Among 11 crystals that contain indium, we look for a crystal whose formation energy equals -2.18 eV/atom within 0.07 eV/atom. Each candidate is calculated in turn with PBE in VASP.

For every candidate, the mean atomic mass is already known and appears in the following table.

| candidate | mean atomic mass (u) |
|---|---|
| VInCd2As4 (I-4) | 86.3 |
| TiInN2 (C2/m) | 47.7 |
| In6WO12 (R-3) | 56.0 |
| Mg2AlGaIn2O8 (Pm) | 35.9 |
| Sc2InN3 (C2/m) | 41.1 |
| La2InFe2 (P4/mbm) | 100.9 |
| GaIn4As4P (I4mm) | 86.0 |
| Al2GaInSb4 (I-42m) | 90.7 |
| Al3In3Sb2AsP3 (Pmm2) | 69.7 |
| GaIn2N3 (P-3m1) | 56.9 |
| GaIn3O6 (R-3) | 51.0 |

Among crystals that contain indium, a higher mean atomic mass mostly goes with a higher formation energy in earlier results. We use this trend to choose the next candidate.

For Al3In3Sb2AsP3, the first candidate, we obtain a formation energy of -0.27 eV/atom. Since the result is too high, the next candidate has a lower mean atomic mass. For Sc2InN3 (41.1 u), we obtain -1.14 eV/atom. The value exceeds the target, and we choose Mg2AlGaIn2O8, whose mean atomic mass is lower at 35.9 u. It gives -2.21 eV/atom. This crystal meets the requirement, and no further candidates need checking.